The task is to find the biaxial strain in the (001) plane at which Ta5NbSb2 (P-4m2) has an in-plane stress of -9.715 GPa, to within 0.900 GPa. The in-plane stress is calculated with r2SCAN in VASP. The available settings are -2, -1, +1 and +2 %, and no other values can be run.

The search begins with a run at +2 %, which gives 7.851 GPa.

It is known that more stretching needs more tensile stress. Since the value so far is too high, this points the search toward -1 %, and that setting gives -4.420 GPa.

A linear estimate based on the last two runs gives about -2.3 %. Running at the nearest setting, -2 %, yields -9.251 GPa.

This meets the target: at -2 % we obtain -9.251 GPa, after three runs in total.